Calculations with PBE in SIESTA were used to establish at which pressure the density of GeSn (zinc blende) comes to 5.187 g/cm³, with a tolerance of 0.030 g/cm³. The runs are restricted to the settings 0, 1.5, 3, 4.5 and 6 GPa.

The search was started at 4.5 GPa, where a value of 5.644 g/cm³ was obtained. Because pressure raises the density, a result that is too high indicates on which side the next setting lies. 1.5 GPa was therefore run, giving 5.362 g/cm³. Joining the last two results by a straight line puts the target at roughly -0.4 GPa. At 0 GPa, the nearest available setting, the result was 5.202 g/cm³. This is within the tolerance of the target, and the search was ended after three runs.